# Share of Se replaced by S required for a given lattice parameter a in Zn3CdTeSe3 (Pmm2)

At which share of Se replaced by S does the lattice parameter a of Zn3CdTeSe3 (Pmm2) reach 4.0681 Å, within 0.0030 Å? This is determined by calculations with Stillinger-Weber in LAMMPS 22 Jul 2025. Calculations can be carried out at 0, 33.3, 66.7, 83.3 and 100 % and at no other settings.

A first run at 83.3 % gives 4.0596 Å. Below target. To learn the direction, 66.7 % is tried next: 4.0730 Å. No available setting reaches 4.0681 Å within the tolerance. The target falls between the results at 66.7 % and 83.3 %, two neighbouring settings. Of these, 66.7 % is closer, with 4.0730 Å. A linear estimate between the two results places the target at about 73 %.